Tuning Si3Ge3N8 (R3) to a wanted volume per atom by varying the biaxial strain in the (0001) plane

At what biaxial strain in the (0001) plane does Si3Ge3N8 (R3) reach a volume per atom of 10.914 Å³, to within 0.020 Å³? Calculations with PBE in Quantum ESPRESSO can settle this. The settings available are 0, +0.75, +1.5 and +2.25 %. No other values can be run.

The first run, at 0 %, gives 10.670 Å³. At this point the result is too low. The physics helps here: stretching a crystal usually gives it more volume. So +1.5 % is the sensible next step, and it returns 10.920 Å³. The result is within the tolerance around the target, which ends the search after two runs.